## Screening of crystals of space group C2/m for a target formation energy

Calculations with PW91 in SIESTA are made, candidate by candidate, to find which of 10 crystals of space group C2/m reaches a formation energy of −0.8027 eV/atom within 0.0700 eV/atom. The table below lists the known mean atomic mass of each candidate.

```
candidate	mean atomic mass (u)
In2Si2O7	36.16
Sr3CdFe2O6	48.58
Al2O3	20.39
ZrTaAlC3	55.86
Na5I2Cl3	47.51
Sr3Zn6Sb2As4	79.89
ZrTa5C6	89.00
ZrHf5C6	87.98
Al2PtRh	87.99
ZrHfV4N6	46.46
```

For crystals of space group C2/m, earlier results indicate that the formation energy is mostly higher where the mean atomic mass is higher. Candidates are chosen accordingly. Calculation of the first candidate, Al2O3, yields −3.0319 eV/atom. As the last value lies below the target, ZrHf5C6, with a higher mean atomic mass of 87.98 u, follows. It yields −1.0377 eV/atom. With the result too low, ZrTa5C6 is calculated next, as its mean atomic mass of 89.00 u is higher. The value obtained is −0.7604 eV/atom. The crystal sought is thereby found, and no further candidates are examined.